## Finding the biaxial strain in its plane at which PtSe2 (single layer) reaches the wanted electron affinity

We want to know at which biaxial strain in its plane the electron affinity of PtSe2 (single layer) comes to 4.46 eV, give or take 0.01 eV. The calculations were done with PBEsol in Quantum ESPRESSO. Keep in mind that we can run it at 0, +1.2, +2.4 and +4.8 %, and at no other setting.

At 0 %, the first calculation gave 4.34 eV.

The first run was at one end of the available settings, and its result came out too low. That leaves only the settings on one side, so the next run used +1.2 %, which gives 4.39 eV.

The linear estimate from the two latest runs is about +2.9 %. At +2.4 %, the nearest setting available, the result was 4.46 eV.

That meets the target within the tolerance, so there was no need to go further. In all, the search used three runs.